Finding the thickness of a film with (100) faces that gives Al2AsP (P-4m2) a chosen band gap

Our task is to find the thickness of a film with (100) faces at which Al2AsP (P-4m2) has a band gap of 0.86 eV, within 0.02 eV. Calculations with PBE+D3, run in VASP 6.6.1, will answer it. We did not relax the structures with the same method: that step had already been done with PBE. The choice is restricted to 6, 9.9, 13.9 and 17.9 Å, since these are the only settings at which a run can be made.

The search opens with a run at 13.9 Å, which gives 0.90 eV. We are above the target, and one run cannot show the way. A second run, at 6 Å, gives 0.37 eV.

With the target between the values at 6 Å and 13.9 Å, the next setting is 9.9 Å. There we find 0.85 eV. This meets the tolerance, and no further runs are needed.